The task is to find the share of Ge replaced by Sn that brings the estimated Vickers hardness of Si3Ge3N8 (Cc) to 12.5 GPa, within 0.3 GPa. Each run is a calculation with PBEsol in the unnamed plane-wave code. Only the settings 0, 33.3, 66.7 and 100 % can be computed. Values between them are not available.

We begin at 100 %. The result is 10.0 GPa. The value from the first run is too low. That run used the outermost setting, so nothing lies further in that direction. We therefore turn to 33.3 %, and obtain 14.0 GPa. A straight line through the two latest results suggests about 58 %. Since 66.7 % is the nearest setting, we run there. It gives 12.3 GPa. The target of 12.5 GPa is thus met. The search required three runs.